The task is to pick out, from 11 crystals of space group P6/mmm, a crystal whose maximum zone-centre phonon frequency without LO shift is 361.64 cm⁻¹ within 50.00 cm⁻¹. Candidates are run one after another with PBE in GPAW 26.7.0. Mean nearest-neighbour distance for each candidate, from earlier calculations:

```json
[
  {"candidate": "SrAu2", "mean nearest-neighbour distance (Å)": 2.9908},
  {"candidate": "In", "mean nearest-neighbour distance (Å)": 3.1010},
  {"candidate": "YH2Cl", "mean nearest-neighbour distance (Å)": 2.3233},
  {"candidate": "ZrB2", "mean nearest-neighbour distance (Å)": 2.0670},
  {"candidate": "ScB2", "mean nearest-neighbour distance (Å)": 2.0513},
  {"candidate": "NaHg2", "mean nearest-neighbour distance (Å)": 3.1116},
  {"candidate": "In2Bi", "mean nearest-neighbour distance (Å)": 3.2435},
  {"candidate": "TaB2", "mean nearest-neighbour distance (Å)": 2.0065},
  {"candidate": "TiB2", "mean nearest-neighbour distance (Å)": 1.9607},
  {"candidate": "Ag2Hg", "mean nearest-neighbour distance (Å)": 2.8303},
  {"candidate": "LuH2Cl", "mean nearest-neighbour distance (Å)": 2.2633}
]
```

In earlier results for crystals of space group P6/mmm, a lower maximum zone-centre phonon frequency without LO shift was mostly found together with a larger mean nearest-neighbour distance. This steers the choice.

1. Began with SrAu2 and got 117.14 cm⁻¹.
2. Too low, so next a crystal with a smaller mean nearest-neighbour distance: Ag2Hg (mean nearest-neighbour distance 2.8303 Å), which gives 135.60 cm⁻¹.
3. Since the last result is too low, tried YH2Cl (a smaller mean nearest-neighbour distance, 2.3233 Å) and got 1296.25 cm⁻¹.

No crystal found. From what has been calculated, and from the rule the search followed, a suitable crystal ought to have a mean nearest-neighbour distance somewhere between 2.3233 Å and 2.8303 Å. None of the candidates not yet tried sits in that interval. The nearest value obtained was that of Ag2Hg, 135.60 cm⁻¹.